Identification of a crystal with a given maximum zone-centre phonon frequency without LO shift from among crystals that contain cobalt

Among 10 crystals that contain cobalt, one is sought whose maximum zone-centre phonon frequency without LO shift equals 225 cm⁻¹ within 20 cm⁻¹. The candidates are calculated one after the other with SevenNet-0 in SevenNet. Earlier calculations give the following values of mean nearest-neighbour distance for the candidates.

```
candidate,mean nearest-neighbour distance (Å)
Co3Pt4Sn4 (P3m1),2.62
Fe2CoNiB2 (Cm),2.04
Y2Al8Co (P4/mmm),2.74
TaCo3 (Cu3Au type),2.57
Nb2Co3Mo (R-3m),2.59
V4Co3Sn4 (P3m1),2.55
TiCo2RuSi4 (R-3m),2.41
CoPdPt2Si4 (Pm),2.38
TaCo6W (P4/mmm),2.56
Co3NiC2 (Pm),1.89
```

Among crystals that contain cobalt, the maximum zone-centre phonon frequency without LO shift has in earlier results mostly fallen as the mean nearest-neighbour distance rises, and the search is guided accordingly.

1. The first candidate is Co3Pt4Sn4, whose maximum zone-centre phonon frequency without LO shift comes out as 193 cm⁻¹.
2. To raise the result, the search moves to a smaller mean nearest-neighbour distance: TaCo3, with 2.57 Å, gives 201 cm⁻¹.
3. Since the value is too low, a candidate with a smaller mean nearest-neighbour distance is chosen, namely V4Co3Sn4 (2.55 Å). The calculation gives 240 cm⁻¹.

This crystal therefore satisfies the condition, and the search ends after three runs.